Which of the crystals of three elements has the wanted density of states near the Fermi level?

Using vdW-DF-cx in VASP, we calculate the density of states near the Fermi level of 16 crystals of three elements one at a time until one reaches 0.77 states/eV per atom, within 0.04 states/eV per atom. Before these calculations, we relax the crystal structures with PBEsol. Below we list the mean atomic mass of the candidates, known beforehand.

```json
[
  {"candidate": "Ti3SnO4 (Imm2)", "mean atomic mass (u)": 40.79},
  {"candidate": "HfNbMo2 (P2/m)", "mean atomic mass (u)": 115.82},
  {"candidate": "CaCo2As2 (I4/mmm)", "mean atomic mass (u)": 61.56},
  {"candidate": "LaAl2Ni (Cmmm)", "mean atomic mass (u)": 62.89},
  {"candidate": "FeCo2Ni (P4/mmm)", "mean atomic mass (u)": 58.10},
  {"candidate": "Ti3GeO4 (Imm2)", "mean atomic mass (u)": 35.03},
  {"candidate": "BaNiS2 (P4/nmm)", "mean atomic mass (u)": 65.04},
  {"candidate": "Zn4CuAs3 (P-6m2)", "mean atomic mass (u)": 68.73},
  {"candidate": "TiMoTe4 (P4/mmm)", "mean atomic mass (u)": 109.04},
  {"candidate": "Mg4CuAs3 (P-6m2)", "mean atomic mass (u)": 48.19},
  {"candidate": "Ti3MoSi4 (Pmmm)", "mean atomic mass (u)": 43.99},
  {"candidate": "Al3AsN2 (P3m1)", "mean atomic mass (u)": 30.65},
  {"candidate": "RuMoN (I-4m2)", "mean atomic mass (u)": 70.34},
  {"candidate": "TiWO5 (Amm2)", "mean atomic mass (u)": 44.53},
  {"candidate": "CrPbO4 (Cmmm)", "mean atomic mass (u)": 53.87},
  {"candidate": "MnFeCo (P3m1)", "mean atomic mass (u)": 56.57}
]
```

Among crystals of three elements, a higher mean atomic mass mostly goes with a higher density of states near the Fermi level, according to earlier results. This guides our next pick.

For CrPbO4, our first candidate, the density of states near the Fermi level is 0.41 states/eV per atom. The value is too low. Next comes RuMoN, whose mean atomic mass of 70.34 u is higher, and it gives 0.79 states/eV per atom. With this crystal the search is complete after two runs, since it is the one we are looking for.